We want a crystal among 9 crystals that contain tellurium whose effective hole mass is 0.471 mₑ to within 0.040 mₑ. Each candidate is calculated separately with r2SCAN in the unnamed code. The geometries come from a prior relaxation with rVV10.

Earlier calculations give the band gap of each candidate:

```
candidate     structure  band gap (eV)
GeBi2Sb2Te7       P-3m1          0.485
Ge6Sn2TeSe6S         Cm          0.978
Mo4Te3Se4S           Pm          0.748
Ge3SnTeSe3           Pm          0.859
Y2Ge2Te5          P-3m1          1.030
Sc2Ge2Te5         P-3m1          0.796
Ge2BiSbTe5         P3m1          0.545
WMoTe3S            C2/m          0.589
GeBiSb3Te7         P3m1          0.386
```

In earlier results on crystals that contain tellurium, the effective hole mass was mostly larger for those with a larger band gap. This trend guides the choice. The first candidate is Y2Ge2Te5, with an effective hole mass of 0.857 mₑ. This is too high, so the next candidate has a smaller band gap: Ge3SnTeSe3, at 0.859 eV. It gives 0.396 mₑ. The result lies below the target. A crystal with a larger band gap comes next, Ge6Sn2TeSe6S (0.978 eV), and gives 0.444 mₑ. With this result, the crystal fits the target of 0.471 mₑ, and no further candidates are needed. The search took three runs.